At which pressure does the lattice parameter c of BiPO4 (Cmcm) reach 7.2075 Å, within 0.0100 Å? Calculations with PBEsol in GPAW 26.7.0 answer this. We are restricted to the settings 0, 3, 6 and 12 GPa, since these are the only ones for which calculations can be run.

At 6 GPa, the starting point, the result is 7.0546 Å. The value so far is too low. Since pressure usually shortens the lattice parameters, the next setting lies on the side that corrects this, and it is 0 GPa. It gives 7.2084 Å.

At 0 GPa we obtain 7.2084 Å, which meets the target of 7.2075 Å. The search took two runs. For completeness, interpolation between the runs gives about 0.04 GPa for exactly 7.2075 Å.